The question considered here is at which pressure the band gap of TeO3 (R-3c) reaches 0.61 eV, to within 0.01 eV. It is answered by calculations with PBE+D3(BJ) in CP2K 2026.2. The available settings are restricted to 0, 5, 10 and 15 GPa, and no intermediate values can be computed.

A first calculation at 0 GPa yields 0.50 eV. A value that is too low at the extreme setting used first confines the search to one side. Accordingly, the next run is made at 5 GPa and gives 0.52 eV.

Since the last result approached the target without reaching it, the setting is moved further on, to 15 GPa, yielding 0.62 eV. The deviation from the target is within the tolerance, and the search ends here. If one interpolates between the runs, the setting for exactly 0.61 eV is about 14.00 GPa.

For reference, every run is collected below in the order of execution.

| pressure (GPa) | band gap (eV) |
|---|---|
| 0 | 0.50 |
| 5 | 0.52 |
| 15 | 0.62 |